The aim is to find the share of Ca replaced by Pb at which CaTe (rock salt) has a heat capacity at 300 K of 24.99 J/(K·mol of atoms), within 0.03 J/(K·mol of atoms). The heat capacity at 300 K is calculated with PET-OMAD-S in UPET 0.3.1. Runs are possible only at the following settings: 0, 25, 50, 75 and 100 %.

At 75 %, the first calculation yields 25.57 J/(K·mol of atoms). The value is too high. With a single run the direction is unknown, so a second run follows at 25 %, giving 25.00 J/(K·mol of atoms). That lies within the tolerance, so no further run is needed. Total: two runs.